**Selecting from crystals that contain sodium by effective electron mass**

The question here is which of 11 crystals that contain sodium has an effective electron mass of 0.828 mₑ, within 0.020 mₑ. The effective electron mass is calculated one candidate at a time with PBEsol in the unnamed plane-wave code. The table below gives the band gap of the candidates, as obtained in earlier calculations.

| candidate | band gap (eV) |
|---|---|
| NaLi4F5 (I4/mmm) | 7.8 |
| Na2HfZnO4 (C2/m) | 2.9 |
| Na2La2Zr3O10 (I4/mmm) | 3.2 |
| K2Na2I2O (I4/mmm) | 1.4 |
| Na4PbO4 (P-1) | 1.4 |
| NaGaSnS4 (I-4) | 2.4 |
| Na4Sb4Se7S (R3m) | 0.6 |
| Na2CO3 (C2/m) | 3.9 |
| Na2SO4 (Fddd) | 5.1 |
| KNaNb2O6 (R3m) | 2.2 |
| NaNbS3 (R3c) | 0.7 |

Earlier results for crystals that contain sodium show that those with a larger band gap mostly have a larger effective electron mass. This guides the choice of the next candidate.

A first calculation, for Na4PbO4, yields 0.373 mₑ. That is below the target, so we choose Na2SO4, whose band gap of 5.1 eV is larger. It gives 0.525 mₑ. To bring the value up, we go to a larger band gap. The candidate NaLi4F5, at 7.8 eV, gives 0.832 mₑ. The search is complete after three runs, with this crystal as the result.